To find the share of Te replaced by Se at which Ag2HgSiTe3O (Cm) has a volume per atom of 26.40 Å³ (within 0.40 Å³), I ran HSE06 calculations in VASP. Runs are restricted to the following settings: 0, 33.3, 66.7 and 100 %.

Starting at 33.3 %, the result is 27.43 Å³. The result lies above the target, so a second point is needed to find the direction. At 100 % the value is 24.26 Å³. A linear estimate from the last two points puts the target near 55 %. The closest setting that can be run is 66.7 %, and it gives 25.50 Å³. The search ends without a match. The results for 33.3 % and 66.7 %, which are adjacent settings, bracket 26.40 Å³, yet both miss the tolerance. Best is 66.7 % with 25.50 Å³, and interpolating linearly gives about 51 %.

Here are all the runs described above, in the order they were made:

| share replaced (%) | volume per atom (Å³) |
|---|---|
| 33.3 | 27.43 |
| 100 | 24.26 |
| 66.7 | 25.50 |